This search covers 9 crystals of space group P4/mmm. The goal is an elastic constant C33 of 176.82 GPa, within 7.00 GPa. Candidates are calculated one at a time with PBE in VASP 6.6.1. We start from known values. The table shows the mean nearest-neighbour distance of each candidate, taken from earlier calculations.

```
candidate  mean nearest-neighbour distance (Å)
NaLaHf2O6                               2.2089
NaLaZr2O6                               2.2279
Ba2NbAlO6                               2.1522
NaLaTi2O6                               2.0978
TiAl                                    2.8239
AlGeAsSe                                2.7132
CoRu2W                                  2.6675
Ba2ZrTaO6                               2.2458
K2IBr                                   3.6094
```

Among crystals of space group P4/mmm, a larger mean nearest-neighbour distance mostly goes with a lower elastic constant C33. This is known from earlier results. It guides the choice of candidates. First comes NaLaTi2O6. The calculated elastic constant C33 is 310.02 GPa. Too high. We move to a larger mean nearest-neighbour distance and choose CoRu2W (2.6675 Å). The result is 432.45 GPa. The value for CoRu2W is further from the target than before. The mean nearest-neighbour distance alone does not decide the outcome. We keep searching. We are above the target. Next is K2IBr, with a larger mean nearest-neighbour distance of 3.6094 Å. Its result is 34.46 GPa. The result is below the target. The next candidate should have a smaller mean nearest-neighbour distance. We take TiAl, whose mean nearest-neighbour distance is 2.8239 Å. It gives 170.48 GPa. The value agrees with 176.82 GPa within the tolerance. So this crystal is the one we wanted.